Question: which strain along [110] under uniaxial stress brings the uniaxial stress of BaCaTi2O6 (P4/mmm) to -4.2 GPa, within 0.4 GPa? Method: PBE in VASP. The choice of setting is limited to -1.6, -0.8, +0.8 and +1.6 %.

Starting at +0.8 % gives a value of 2.1 GPa. So far the result is too high. Since more stretching needs more tensile stress, the search moves to -1.6 %. The value there is -4.4 GPa. That is within the allowed distance from -4.2 GPa. The search is complete.